Using the unnamed code at the PBEsol level, we search for the pressure that brings the basal-plane phonon-limited resistivity at 300 K of MoSi2 (I4/mmm) to 15.32 μΩ cm within 0.20 μΩ cm. We considered exclusively the values 0, 3, 6, 9 and 12 GPa.

Initially, at 0 GPa, the value is 16.25 μΩ cm. An initial calculation at the limit of the range gave a value above the target. Only settings in one direction are therefore left, and 6 GPa follows with 14.48 μΩ cm. From a straight line through the two latest results, the target lies near 3.2 GPa. We use 3 GPa, the closest setting, and obtain 15.28 μΩ cm. Since this matches the target of 15.32 μΩ cm within the tolerance, no further runs are needed.

All runs described above are listed below in the order in which they were performed.

| pressure (GPa) | basal-plane phonon-limited resistivity at 300 K (μΩ cm) |
|---|---|
| 0 | 16.25 |
| 6 | 14.48 |
| 3 | 15.28 |